Finding the pressure that gives H9C14NO (P2_1/c) a set minimum direct gap

The task was to find the pressure that brought the minimum direct gap of H9C14NO (P2_1/c) to 0.947 eV, within 0.020 eV. Calculations were done with non-SCC DFTB+LJ in DFTB+. The geometries used here came from an earlier relaxation with r2SCAN+D3(BJ). The available runs covered 0, 1.5, 3, 4.5 and 6 GPa and no other settings.

At 0 GPa, the first result was 1.145 eV.

Because the first run, at an extreme setting, already gave a value that was too high, the search could only move in one direction. 3 GPa came next and gave 0.958 eV.

The value was within the tolerance, which ended the search.